## A target volume per atom among crystals that contain iridium

Of 10 crystals that contain iridium, one is sought whose volume per atom is 15.1 Å³, within 0.1 Å³. Runs use PBEsol in VASP, one candidate after another.

Each candidate's mean atomic mass is known beforehand. The values are as follows.

```
candidate	mean atomic mass (u)
IrMo (R-3m)	144.1
VIr (P4/mmm)	121.6
Al3Co2Ir (P4/mmm)	65.2
TiAlCoIr (P4mm)	81.5
Ir4SiGe (R-3m)	144.9
Co7Ir3 (P3m1)	98.9
Al5Ni2CuPtIr (Cm)	70.3
HfTaIr6 (P4/mmm)	189.1
Li2IrMoO6 (R3)	39.8
ZrNi2IrSi4 (Pm)	64.1
```

In earlier results for crystals that contain iridium, the volume per atom was mostly larger where the mean atomic mass was higher. This rule, limited to crystals that contain iridium, informs the selection.

TiAlCoIr is calculated first and gives 13.1 Å³. That is too low, so next comes a crystal with a higher mean atomic mass: IrMo, at 144.1 u. It gives 14.6 Å³. Since the value is too low, Ir4SiGe is chosen for its higher mean atomic mass of 144.9 u. Its result is 15.1 Å³. This is the crystal that was looked for, so the search ends here.